**Search over pressure for a wanted lattice parameter c of CdCu2SiTe4 (I-42m)**

The question was which pressure gave CdCu2SiTe4 (I-42m) a lattice parameter c of 11.2976 Å, within 0.0200 Å. It was answered with calculations using PBEsol in GPAW. The workflow allowed runs at 0, 2, 4 and 8 GPa and at no other settings.

The first run, at 2 GPa, gave 11.6351 Å.

At this point the result was too high. It is known that pressure usually shortens the lattice parameters. The search therefore moved to 4 GPa, which gave 11.5110 Å.

A straight line through the last two runs reached the target at about 7.4 GPa. The nearest setting available was 8 GPa, which gave 11.2996 Å.

With the result within the tolerance around the target of 11.2976 Å, the search was complete after three runs.